### On the choice of strain along [100] under uniaxial stress that gives Cu2SiS3 (Cmc2_1) a desired volume per atom

The question here is at which strain along [100] under uniaxial stress the volume per atom of Cu2SiS3 (Cmc2_1) reaches 17.45 Å³, within 0.02 Å³, and calculations with r2SCAN in the unnamed code are used to answer it. Runs are possible at no settings other than -2, -1, 0, +1 and +2 %, so the question can be answered only to within the spacing of this set.

The first run, at −2 %, gives 17.29 Å³.

It is known that stretching a crystal usually gives it more volume. With the current value too low, this fixes the side on which the search must continue, and the run with −1 % returned 17.37 Å³.

The last two runs, joined by a straight line, suggest that the target is reached at about 0.0 %. We therefore take 0 %, the nearest setting, and obtain 17.45 Å³.

This lies within the tolerance, and the search ends here.

All of these calculations are gathered in the table that follows, in the order in which they were performed.

| strain (%) | volume per atom (Å³) |
|---|---|
| −2 | 17.29 |
| −1 | 17.37 |
| 0 | 17.45 |